### PH2SeC8F3 (P-1): adjusting the pressure to reach a given lattice parameter b

We want to know the pressure for which the lattice parameter b of PH2SeC8F3 (P-1) comes to 5.756 Å within 0.020 Å. Calculations with HSE06+D3, carried out in VASP 6.6.1, will tell us. Keep in mind that runs are available only at 0, 1.5, 3 and 6 GPa, so the answer has to be one of these values.

At 0 GPa, where we start, the calculation gives 6.214 Å. Our current result is too high, and we know that pressure usually shortens the lattice parameters. This tells us which side of the range to search, and the next run, with 3 GPa, gives 5.904 Å. The result improved but did not reach the target, so we continue to 6 GPa, where the calculation gives 5.768 Å. That is close enough to the target of 5.756 Å, and the search stops after three runs.